The aim is a crystal among 13 crystals that contain aluminium whose maximum zone-centre phonon frequency without LO shift is 740.9 cm⁻¹, within 10.0 cm⁻¹. The maximum zone-centre phonon frequency without LO shift is obtained with PET-OMat-S in UPET for one candidate after another.

The mean atomic mass is already known for each candidate:

| candidate | structure | mean atomic mass (u) |
|---|---|---|
| AlInCoCu | P4mm | 66.1 |
| AlGaAsN | P3m1 | 46.4 |
| AlInBiAs | Pmm2 | 106.4 |
| AlBSbAs | R3m | 58.6 |
| Al2GaSb2As | Imm2 | 73.7 |
| Al3Ru2W3 | Pmm2 | 104.3 |
| AlGaAsN | I2_12_12_1 | 46.4 |
| AlInTe3 | P6_3/mmc | 104.9 |
| AlIn6As3P4 | R3m | 76.0 |
| Al2SbP | R-3m | 51.7 |
| CeAl4 | I4/mmm | 49.6 |
| Li2MnAlO4 | Pmn2_1 | 20.0 |
| Al4Ni2AgIr | P4/mmm | 65.7 |

The choice among crystals that contain aluminium is guided by earlier results. Within crystals that contain aluminium, a higher mean atomic mass mostly comes with a lower maximum zone-centre phonon frequency without LO shift.

The first candidate is Al2GaSb2As, with a maximum zone-centre phonon frequency without LO shift of 335.3 cm⁻¹. This is too low, so a crystal with a lower mean atomic mass is next: Li2MnAlO4, at 20.0 u. It gives 740.8 cm⁻¹. This crystal satisfies the target, and no further candidates are needed.